To establish the biaxial strain in the (0001) plane at which the mean nearest-neighbour distance of AlWN2 (P3m1) equaled 1.927 Å to within 0.001 Å, a series of PBE calculations was run in VASP 6.6.1. Only the settings -1.5, 0, +1.5 and +3 % were available for the calculations.

We started at 0 % and obtained 1.908 Å. The next step followed from the fact that stretching a crystal usually moves its atoms apart. Given that the value so far was too low, +1.5 % was evaluated and produced 1.917 Å. A linear estimate based on the last two runs gave about +3.2 %, and the next calculation was made at the nearest setting, +3 %. It gave 1.927 Å. This met the target of 1.927 Å within the tolerance, completing the search after three runs.